# Mean nearest-neighbour distance of RbSn2AsBr2 (P-6m2) as a function of shear strain between [1-100] and [11-20]

This section determines the shear strain between [1-100] and [11-20] at which the mean nearest-neighbour distance of RbSn2AsBr2 (P-6m2) reaches 3.105 Å, within 0.001 Å, using PBEsol calculations in VASP 6.6.1. Runs can be carried out at 0, +0.75, +1.5 and +2.25 %, and at no other setting.

The first run, at 0 %, gives 3.113 Å.

The value from the first run, made at the end of the available range, is too high. The search accordingly moves to the settings that remain on one side, beginning with +0.75 %, which gives 3.108 Å.

A straight line through the last two runs reaches the target at about +1.20 %. The nearest available setting is +1.5 %, which gives 3.105 Å.

With the result inside the tolerance, the search is complete after three runs.